The task is to pick, from 11 crystals that contain lithium, the one whose band gap is 2.249 eV within 0.090 eV. We work through the candidates one by one, using optB86b-vdW in VASP 6.6.1. Before these calculations, the crystal structures had been relaxed with a different method, r2SCAN.

We already have the mean atomic mass for all the candidates, as listed here.

| candidate | structure | mean atomic mass (u) |
|---|---|---|
| LiBiO3 | R-3 | 52.8 |
| LiIn3 | P6_3/mmc | 87.8 |
| Li2HgPbTe4 | I-42m | 116.5 |
| LiBiO3 | R-3c | 52.8 |
| LiAsO3 | R-3 | 26.0 |
| NaLiS2 | P6_3/mmc | 23.5 |
| NaLiO2 | P6_3/mmc | 15.5 |
| NaLiSe2 | P6_3/mmc | 47.0 |
| LiAg3 | I4/mmm | 82.6 |
| Li2Al3Ag3 | Pmmm | 52.3 |
| LiNbS3 | R3c | 39.2 |

Among crystals that contain lithium, earlier results show that the band gap is mostly smaller when the mean atomic mass is higher. This guides our choice of candidate.

The first candidate is NaLiS2, and its band gap comes out as 1.343 eV. To bring the value up toward the target, we try NaLiO2, with a lower mean atomic mass of 15.5 u. The result is 2.266 eV. This lies within the tolerance, so the search ends with this crystal.